### Target minimum direct gap of CdTe (zinc blende) and the corresponding strain along [111] under uniaxial stress

The aim is to establish, by revTPSS calculations in VASP, the strain along [111] under uniaxial stress at which the minimum direct gap of CdTe (zinc blende) equals 0.82 eV to within 0.01 eV. For this study, calculations are possible at -3, -2, -1 and 0 % and at no other setting.

We began at 0 %, which gives 0.89 eV. Because the first setting was at the edge of the range and its value was too high, the remaining settings all lie in one direction. -1 % follows and returns 0.86 eV. A straight line through the last two runs reaches the target at about -2.3 %. The nearest available setting is -2 %, which gives 0.83 eV. That lies within tolerance, and no further runs are needed.